### A crystal with a chosen maximum zone-centre phonon frequency without LO shift among crystals that contain phosphorus

This entry searches 9 crystals that contain phosphorus for a maximum zone-centre phonon frequency without LO shift of 346.1 cm⁻¹ within 4.0 cm⁻¹, calculating one candidate at a time by GFN1-xTB in tblite.

Earlier calculations give the following values of mean nearest-neighbour distance for the candidates.

```
candidate          mean nearest-neighbour distance (Å)
Al5As3P2 (R3m)                                    2.39
InP (zinc blende)                                 2.59
Al6SbAsP4 (Cm)                                    2.39
In4SbAs2P (R3m)                                   2.63
Ga5As4P (I-4m2)                                   2.48
AlGa4As4P (R3m)                                   2.46
Al2GaIn3P6 (P3m1)                                 2.47
Al8GaInP10 (Cm)                                   2.41
B6PN5 (P-6m2)                                     1.56
```

I choose candidates with the help of earlier results for crystals that contain phosphorus: in these, the mean nearest-neighbour distance and the maximum zone-centre phonon frequency without LO shift mostly move in opposite directions, so a larger mean nearest-neighbour distance points to a lower maximum zone-centre phonon frequency without LO shift.

Beginning with Al5As3P2, I get 428.0 cm⁻¹. That is too high, so I turn to a crystal with a larger mean nearest-neighbour distance: AlGa4As4P, whose mean nearest-neighbour distance is 2.46 Å. It gives 339.0 cm⁻¹. The value falls short of the target. Next comes Al8GaInP10, with a smaller mean nearest-neighbour distance of 2.41 Å, and it gives 404.1 cm⁻¹. After three runs, I have not found a suitable crystal. The results and the search rule place the mean nearest-neighbour distance of the wanted crystal between 2.41 Å and 2.46 Å, and no candidate left untried lies in that interval. The nearest value I obtained was 339.0 cm⁻¹, for AlGa4As4P.